# Screening crystals that contain lanthanum for a target shear modulus

Among 11 crystals that contain lanthanum, one with a shear modulus of 39.91 GPa (within 2.00 GPa) is sought. Candidates are calculated one after the other with MACE-MPA-0 in MACE. The following table lists the previously calculated formation energy of each candidate.

| candidate | structure | formation energy (eV/atom) |
|---|---|---|
| LaNbSi2O8 | I-4m2 | −2.92 |
| LaPbBi2 | P4/mmm | −0.55 |
| La3Pb | Cu3Au type | −0.39 |
| LaLu3Y2O9 | Cm | −3.68 |
| La5YTa2O14 | C2/m | −3.54 |
| La6In8ICl | I4/m | −0.81 |
| RbLaSi2O6 | P4/mmm | −2.64 |
| LaTaSn2O6 | C2/m | −2.46 |
| LaLuBiAs | R3m | −1.18 |
| LaZnPd2 | P6_3/mmc | −0.77 |
| La2NbCoS6 | P4/mmm | −1.16 |

Previous results on crystals that contain lanthanum were used as a guide. For these, a higher formation energy has mostly been accompanied by a lower shear modulus. A first calculation for LaLu3Y2O9 yields 56.51 GPa. Too high a value is obtained, so the search moves to a higher formation energy. LaNbSi2O8, at −2.92 eV/atom, gives 54.69 GPa. As the result is above the target, LaTaSn2O6 was chosen next for its higher formation energy (−2.46 eV/atom). This gives 39.52 GPa. This is therefore the crystal that was being looked for, with the target of 39.91 GPa met within tolerance.